For K4NiPtH4 (P4/mmm), the strain along [110] under uniaxial stress is sought at which the maximum zone-centre phonon frequency without LO shift comes to 1959.34 cm⁻¹ within 0.50 cm⁻¹. The runs use MACE-MPA-0+D3(BJ) in MACE. Calculations are available only at the following settings: -3, -2, -1 and 0 %.

The search begins at 0 %, with a result of 1963.10 cm⁻¹. Because the first setting lay at the limit of the range and the value came out too high, only one side is left to search. The run at -1 % gives 1959.37 cm⁻¹. The result meets the target of 1959.34 cm⁻¹ within the tolerance, so no further run is needed. The search took two runs.